Tuning the volume per atom of GaSb (zinc blende) by share of Sb replaced by N

Problem: for GaSb (zinc blende), which share of Sb replaced by N brings the volume per atom to 17.257 Å³ within 0.800 Å³? Each trial is a PBEsol calculation in VASP. Runs are possible only at 0, 25, 50, 75 and 100 %.

The first run, at 25 %, gives 23.301 Å³. The value is above the target, but one point gives no direction. A second run at 0 % gives 28.585 Å³.

Drawing a straight line through the last two points puts the target near 54 %. We run the nearest setting, 50 %, and get 18.828 Å³. Not far enough yet. The next run, further along at 75 %, gives 14.966 Å³. Result: no setting found. The neighbours 50 % and 75 % bracket 17.257 Å³, both outside the tolerance, and 50 % comes closer, at 18.828 Å³. Interpolating linearly, 17.257 Å³ would be reached at about 60 %.